The search covers 8 crystals of space group Pmm2. Target: an effective electron mass of 0.26 mₑ, tolerance 0.02 mₑ. Each candidate is calculated separately with LAK in VASP. Candidate minimum direct gaps from earlier calculations are tabulated below.

\begin{tabular}{lr}
\hline
candidate & minimum direct gap (eV) \\
\hline
KScSn2O6 & 2.48 \\
CaHf2PbO6 & 3.91 \\
ZrHfPb2O6 & 3.06 \\
MgZn3O4 & 1.87 \\
Ba2ScTaO6 & 2.28 \\
ZrHfGe2O6 & 2.36 \\
MgZn3Te4 & 1.99 \\
ZrHfSn2O6 & 2.43 \\
\hline
\end{tabular}

Among crystals of space group Pmm2, minimum direct gap and effective electron mass mostly rise together in earlier results: a larger minimum direct gap goes with a larger effective electron mass. The search uses this. The search starts with ZrHfGe2O6, which gives 0.51 mₑ. The result is above the target, so the next candidate has a smaller minimum direct gap: MgZn3O4, at 1.87 eV. It gives 0.26 mₑ. This crystal is the one sought. The search is complete.